For Si2GeSnO8 (Imm2), the question is which pressure gives a lattice parameter b of 6.27 Å within 0.01 Å. It is answered with rigid-ion Morse calculations, run in LAMMPS. For this question the available settings are 0, 5, 10 and 15 GPa. No other values can be computed.

Starting at 0 GPa, the calculation gives 6.40 Å. It is known that pressure usually shortens the lattice parameters. As the value obtained so far is too high, the search moves to 5 GPa, and the result there is 6.35 Å. A linear estimate from the last two results places the target near 13.0 GPa, so the next run is at 15 GPa, the closest setting. It gives 6.27 Å. The target, 6.27 Å, is reached within the tolerance, so the search ends.